Among 11 crystals of two elements, which one has an elastic constant C44 of 51.5 GPa, within 2.0 GPa? We calculate the elastic constant C44 one candidate at a time with SevenNet-0 in SevenNet. Earlier calculations provide the mean nearest-neighbour distance for all of the candidates, collected in this table:

<table>
<tr><th>candidate</th><th>mean nearest-neighbour distance (Å)</th></tr>
<tr><td>Y2O3 (R-3c)</td><td>2.25</td></tr>
<tr><td>Zr3Au4 (R-3)</td><td>2.81</td></tr>
<tr><td>FePd (NiAs type)</td><td>2.66</td></tr>
<tr><td>SnTe (rock salt)</td><td>3.20</td></tr>
<tr><td>InP (zinc blende)</td><td>2.58</td></tr>
<tr><td>CrBe12 (I4/mmm)</td><td>2.14</td></tr>
<tr><td>Co3Cu (P-6m2)</td><td>2.49</td></tr>
<tr><td>ScPd3 (Cu3Au type)</td><td>2.84</td></tr>
<tr><td>Mn4N (Pm-3m)</td><td>2.03</td></tr>
<tr><td>MnZn3 (Cu3Au type)</td><td>2.69</td></tr>
<tr><td>Ta5C6 (P6_3/mcm)</td><td>2.20</td></tr>
</table>

Earlier results for crystals of two elements show that a larger mean nearest-neighbour distance mostly goes with a lower elastic constant C44, and we use that to pick the next candidate.

The first calculation is for FePd, and the result is 42.9 GPa.

The value is too low. The next choice is therefore InP, which has a smaller mean nearest-neighbour distance of 2.58 Å, and its result is 33.8 GPa.

Contrary to the rule of thumb, InP ends up further from the target. Clearly more than the mean nearest-neighbour distance matters, but the search continues. We're below the target, so we pick Co3Cu, whose mean nearest-neighbour distance of 2.49 Å is smaller. That gives 21.1 GPa.

The rule of thumb let us down with Co3Cu, whose result moved away from the target. The mean nearest-neighbour distance is only part of the picture, and we continue. Since that is too low, CrBe12, with a smaller mean nearest-neighbour distance of 2.14 Å, is next. Result: 52.5 GPa.

So this is the crystal we were looking for.